This search looked for the share of Cd replaced by Mg that gave ZnCdO2 (P3m1) a volume per atom of 14.006 Å³, within 0.100 Å³. The volume per atom was calculated with PBEsol, using VASP 6.6.1. Because runs were possible at 0, 25, 50, 75 and 100 % only, the search was restricted to this set of settings.

The first setting tried was 25 %, and the result was 13.398 Å³. The value was below the target. Since one run could not show the direction, a second run was made at 50 %, which gave 12.857 Å³. Going the other way, the next run was made at 0 %. It gave 13.937 Å³. The result was within the tolerance, and the search ended here after three runs.

All the runs described above are listed in the table below, in the order in which they were carried out.

| share replaced (%) | volume per atom (Å³) |
|---|---|
| 25 | 13.398 |
| 50 | 12.857 |
| 0 | 13.937 |